## Screening crystals that contain potassium by minimum direct gap

We search 11 crystals that contain potassium for one with a minimum direct gap of 3.15 eV, within 0.10 eV, and calculate the minimum direct gap with r2SCAN in VASP for one candidate at a time. The table shows the mean nearest-neighbour distance of every candidate, taken from earlier calculations.

```
candidate                 mean nearest-neighbour distance (Å)
K2PtI6 (Fm-3m)                                           2.98
KTcO4 (I4_1/a)                                           1.89
K2NaRhF6 (Fm-3m)                                         2.19
KCdI3 (cubic perovskite)                                 3.22
KLaHfO4 (P4/nmm)                                         2.17
Rb2KNb3O9 (P3m1)                                         2.07
KAg3Se2 (C2/m)                                           2.75
K2GeF6 (P-3m1)                                           2.04
KSnI2Br (Amm2)                                           3.04
KHf2BiS6 (P4/mmm)                                        2.65
K2NaAsCl6 (Fm-3m)                                        2.73
```

Earlier results for crystals that contain potassium show that those with a larger mean nearest-neighbour distance mostly have a smaller minimum direct gap, and this guides the choice.

Our first calculation, for KTcO4, yields a minimum direct gap of 3.74 eV. The last value lies above the target, so the next candidate needs a larger mean nearest-neighbour distance. We choose K2GeF6 (2.04 Å), which gives 7.07 eV. This time the rule of thumb fails: K2GeF6 moves the result away from the target. We keep in mind that mean nearest-neighbour distance is not all that counts and go on. We are above the target and move to a larger mean nearest-neighbour distance: K2PtI6, at 2.98 Å, yields 0.56 eV. A linear estimate from the last two results suggests a mean nearest-neighbour distance of roughly 2.61 Å. The closest remaining candidate is KHf2BiS6, with 2.65 Å, whose calculation yielded 0.66 eV. To bring the value up, we take Rb2KNb3O9, a crystal with a smaller mean nearest-neighbour distance of 2.07 Å. The result is 3.10 eV. This crystal meets the criterion, and the search closes.